## Matching a required shear modulus among crystals that contain tungsten

Which of 8 crystals that contain tungsten has a shear modulus of 199.3 GPa, within 3.0 GPa? The shear modulus is calculated with PET-OMat-S in UPET 0.3.1 for one candidate at a time.

The table below lists the volume per atom of each candidate, taken from calculations made earlier.

| candidate | structure | volume per atom (Å³) |
|---|---|---|
| TaReW2 | F-43m | 16.291 |
| TiTaW5Mo | R3m | 16.281 |
| HfNbW2Si4 | Pmm2 | 16.070 |
| AlW3Mo2N6 | Cm | 10.006 |
| TiW2MoSi8 | Cmmm | 13.731 |
| TiCo6W | P-6m2 | 11.492 |
| Zr2Nb2WC5 | R-3m | 11.826 |
| NbWSi4 | Cmmm | 14.218 |

Among crystals that contain tungsten, a larger volume per atom has mostly gone together with a lower shear modulus in earlier results, and the choice of candidates follows this trend. TiCo6W is taken first, with a result of 114.8 GPa. Too low a result calls for a smaller volume per atom. The choice falls on AlW3Mo2N6, whose volume per atom is 10.006 Å³, and it gives 200.7 GPa. This crystal is therefore the one sought, and the search ends.